Target for this search: a density of states near the Fermi level of 0.6 states/eV per atom, within 0.1 states/eV per atom, among 8 crystals that contain magnesium. Candidates are calculated in turn with BLYP in SIESTA. For all candidates the mean atomic mass is known in advance, as the table shows.

```json
[
  {"candidate": "Ca3MgO", "structure": "Pm-3m", "mean atomic mass (u)": 32.1},
  {"candidate": "Mg2CuO3", "structure": "Immm", "mean atomic mass (u)": 26.7},
  {"candidate": "Ba3MgO", "structure": "Pm-3m", "mean atomic mass (u)": 90.5},
  {"candidate": "LiMg", "structure": "CsCl type", "mean atomic mass (u)": 15.6},
  {"candidate": "Sr3MgO", "structure": "Pm-3m", "mean atomic mass (u)": 60.6},
  {"candidate": "MgZn", "structure": "Pmma", "mean atomic mass (u)": 44.8},
  {"candidate": "Mg3ZnN", "structure": "Pm-3m", "mean atomic mass (u)": 30.5},
  {"candidate": "YMg", "structure": "CsCl type", "mean atomic mass (u)": 56.6}
]
```

The choice of candidates draws on earlier results for crystals that contain magnesium, in which those with a higher mean atomic mass mostly show a higher density of states near the Fermi level. The search begins with Ba3MgO, which gives 0.9 states/eV per atom. Since the result is above the target, Sr3MgO is chosen next for its lower mean atomic mass of 60.6 u. Its result is 0.8 states/eV per atom. Since the result is too high, YMg is chosen next for its lower mean atomic mass of 56.6 u, and it gives 1.3 states/eV per atom. Contrary to the rule of thumb, the value for YMg lies further off, so mean atomic mass does not settle everything. The search goes on from here. Since the result is above the target, Mg2CuO3 is chosen next for its lower mean atomic mass of 26.7 u. Its result is 0.6 states/eV per atom. Here the result is within the tolerance around the target 0.6 states/eV per atom, so this is the crystal sought.